## Target elastic constant C44 among crystals of space group P-4m2 that contain selenium

An elastic constant C44 of 44.74 GPa, within 0.90 GPa, is looked for among 13 crystals of space group P-4m2 that contain selenium. Candidates are calculated singly with PBEsol in VASP.

For reference, mean nearest-neighbour distance is listed below for all candidates, taken from calculations made earlier.

| candidate | mean nearest-neighbour distance (Å) |
|---|---|
| Zn2TeSe | 2.5067 |
| Cd2TeSe | 2.6953 |
| Mg2SeS | 2.4863 |
| Hg4Se3S | 2.6226 |
| Ba2CdSe2F2 | 2.6392 |
| Al3CuAs2Se2 | 2.4245 |
| Cd2SeS | 2.5607 |
| ZnCd2HgSe4 | 2.5730 |
| Be4Te3Se | 2.3646 |
| MgCdSe2 | 2.5870 |
| Zn3CdSe4 | 2.4699 |
| Al3CuP2Se2 | 2.3726 |
| LiAl3As2Se2 | 2.4471 |

Among crystals of space group P-4m2 that contain selenium, a larger mean nearest-neighbour distance has mostly been found together with a lower elastic constant C44 in earlier results. The choice of the next candidate was guided by this.

The search is started with Al3CuAs2Se2. Its elastic constant C44 is found to be 42.88 GPa. Too low a value is found, so the search moves to a smaller mean nearest-neighbour distance. For Al3CuP2Se2, with 2.3726 Å, 45.36 GPa is obtained. The target of 44.74 GPa is met within the tolerance, so this crystal is the one that was looked for.